# Matching a prescribed minimum direct gap within a set of crystals of three elements

One at a time, 13 crystals of three elements are calculated with r2SCAN in the unnamed code until one gives a minimum direct gap of 4.6 eV within 0.2 eV. From earlier calculations, the mean nearest-neighbour distance of every candidate is already known and is given in the following table.

| candidate | structure | mean nearest-neighbour distance (Å) |
|---|---|---|
| SiGe3O8 | C2 | 1.6912 |
| YTaO4 | Pmn2_1 | 1.9405 |
| CaBe3O4 | I-42m | 1.7356 |
| YTaO4 | P2/c | 1.9741 |
| BaSnO3 | cubic perovskite | 2.2367 |
| Ga5InN6 | P3m1 | 1.9569 |
| KInS2 | I4/mcm | 2.7136 |
| Sr3TeO6 | R-3 | 2.0986 |
| NaTaO3 | R3c | 2.0276 |
| LiAlO2 | I4_1/amd | 1.8945 |
| CaLa2Se4 | I-42d | 3.0026 |
| MgZnO2 | Cmmm | 1.9453 |
| NaNbS3 | R3c | 2.3858 |

Within crystals of three elements, previous results link a larger mean nearest-neighbour distance mostly to a smaller minimum direct gap. The next candidate is chosen with this in mind.

The calculation for KInS2 comes first and returns 2.7 eV.

Next is NaNbS3, whose mean nearest-neighbour distance of 2.3858 Å is smaller. Its result is 1.3 eV.

For NaNbS3, the value departs from the target despite the guidance from mean nearest-neighbour distance. Other factors evidently matter, and the search goes on. Since the value is too low, CaBe3O4 is tried next, having a smaller mean nearest-neighbour distance of 1.7356 Å. It yields 5.8 eV.

Linear estimation from the latest pair suggests a mean nearest-neighbour distance near 1.9090 Å, so LiAlO2 (1.8945 Å) is next, yielding 7.4 eV.

The result for LiAlO2 moved away from the target, against the rule of thumb, so mean nearest-neighbour distance is not the only factor. The search continues. A larger mean nearest-neighbour distance is needed, and Sr3TeO6 (2.0986 Å) is calculated next, returning 4.4 eV.

The target is met by Sr3TeO6, with 4.4 eV, after five runs.